Adjusting the pressure to reach a target volume per atom in HfTiMo2Si4 (Pmm2)

Our goal is a volume per atom of 14.710 Å³ for HfTiMo2Si4 (Pmm2), within 0.020 Å³, and the setting we can change is the pressure. We find it by running PBEsol calculations in GPAW. Only the following settings are open to us for calculations: 0, 1.5, 3, 4.5 and 6 GPa. Any answer must come from one of these.

The search starts at 4.5 GPa, where the result is 14.755 Å³.

At this point the result is too high. Here a basic fact helps us: pressure lowers the volume per atom. Following it, we choose 6 GPa for the next run and obtain 14.639 Å³. The search stops here with no match. A straight line between the results for 4.5 GPa and 6 GPa reaches 14.710 Å³ at about 5.1 GPa, but those two neighbouring settings are the nearest we can use, and neither result is within the tolerance. The closer one is 4.5 GPa, at 14.755 Å³.